We seek the share of Bi replaced by Sc that brings the lattice parameter c of Bi2SeO2 (I4/mmm) to 11.352 Å, within 0.050 Å, using SevenNet-0 calculations in SevenNet. Restriction: the setting is limited to 0, 25, 50, 75 and 100 %.

The first run is at 25 % and gives 12.192 Å.

The result exceeds the target. To find the direction, a second run is made at 75 %, giving 11.700 Å.

The last step went the right way but not far enough, so 100 %, further on, is next. It gives 11.364 Å.

This is close enough to the target, and the search ends here after three runs.